Goal: among 9 crystals that contain sulfur, find one with a minimum direct gap of 1.692 eV within 0.070 eV. The minimum direct gap is computed with PBE in VASP 6.6.1 for one candidate after another. All structures used here had already been relaxed with PBEsol.

I start from the mean atomic mass, which is available for all candidates:

| candidate | mean atomic mass (u) |
|---|---|
| CdHgS2 (P3m1) | 94.3 |
| HgPb2S3 (P3m1) | 118.5 |
| CdSbS2Br (C2/m) | 75.6 |
| Mg2Zn2CdS5 (R3m) | 45.2 |
| HgSO4 (Pmn2_1) | 49.4 |
| Pb4Se3S (Pmmm) | 137.2 |
| Pb3SeS2 (P-3m1) | 127.4 |
| Na5LiS6 (Amm2) | 26.2 |
| Ge3Sn3Te3SeS2 (Cm) | 91.7 |

Earlier results for crystals that contain sulfur show that those with a higher mean atomic mass mostly have a smaller minimum direct gap. This relation guides the choice among the candidates. I began with Mg2Zn2CdS5. Its minimum direct gap comes out as 1.840 eV. Since the result is above the target, I picked a crystal with a higher mean atomic mass: HgSO4, at 49.4 u. It gives 1.962 eV. This is against the rule of thumb: HgSO4 lies further from the target than before. Other factors besides mean atomic mass play a part, so I keep searching. Since the result is above the target, I picked a crystal with a higher mean atomic mass: CdSbS2Br, at 75.6 u. It gives 1.657 eV. That is within tolerance of the target, so this is the crystal the search was for.